### Setting biaxial strain in the (0001) plane to reach a chosen minimum optical phonon frequency in NbN (WC type)

At which biaxial strain in the (0001) plane does the minimum optical phonon frequency of NbN (WC type) reach 541 cm⁻¹, within 1 cm⁻¹? This is determined here through LDA calculations in the unnamed code. Only the settings -0.5, 0, +0.5 and +1 % are accessible to the calculations.

At 0 %, the initial calculation yields 535 cm⁻¹. Being too low, the result calls for a second run to establish the direction. At +0.5 %, the value is 529 cm⁻¹.

A straight line through the last two runs reaches the target at about -0.50 %. The nearest available setting, -0.5 %, gives 541 cm⁻¹. The value is sufficiently close to the target of 541 cm⁻¹, and the search is complete after three runs.